Our goal: tune the biaxial strain in the (0001) plane until the minimum direct gap of NaBiS2 (R-3m) comes to 3.056 eV, to within 0.004 eV. Each run is a GLLB-SC calculation done in GPAW 26.7.0. We took the structures as relaxed with PBE and did not relax them again. The settings we can run are -1.5, -1, -0.5 and 0 %, and those are the only ones available to us.

We begin at 0 %, which gives 2.968 eV. Starting at the edge of the available settings gave a value below what we want. Nothing lies past that edge, so the search can only continue inward, with −0.5 %. That run gives 3.002 eV. From the last two runs, a linear estimate says about −1.29 %. We go to −1.5 %, as close as we can get, and the result is 3.055 eV. That is within the tolerance of the target, so the search ends here.

The table below lists every run from this section, in the order we ran them.

```
strain (%)  minimum direct gap (eV)
0                             2.968
−0.5                          3.002
−1.5                          3.055
```